We want the band gap of Al3Ga5Se8 (P3m1) to come to 1.414 eV, within 0.020 eV, by changing the biaxial strain in the (0001) plane. Calculations with r2SCAN+rVV10 in VASP 6.6.1 show when it does. The structures used here come from an earlier relaxation with r2SCAN+D3(BJ), a different method. The choice is limited to -2, -1, 0, +1 and +2 %, the only settings at which runs can be made.

At 0 %, the first result is 1.328 eV. We are too low, and a single run says nothing about the direction. So we also run at +1 %, which gives 1.250 eV.

From the last two runs, a linear estimate puts the target at about -1.1 %. At -1 %, the nearest available setting, the result is 1.409 eV. That is close enough to 1.414 eV, so we stop.